Finding the strain along [0001] under uniaxial stress that gives NiBi (NiAs type) the wanted uniaxial stress

The goal is a uniaxial stress of 0.701 GPa, within 0.200 GPa, for NiBi (NiAs type). The setting to adjust is the strain along [0001] under uniaxial stress, and each run uses r2SCAN+SOC in the unnamed code. Keep in mind that calculations are possible at -2, -1, +1 and +2 % only.

The first run, at -1 %, gives -0.852 GPa. So far the result is too low, and it is known that more stretching needs more tensile stress. The search therefore continues with +1 % and obtains 0.743 GPa. That is close enough to 0.701 GPa to lie within the tolerance, so the search stops after two runs. Between the runs, an interpolation puts the exact value of 0.701 GPa at about +0.95 %.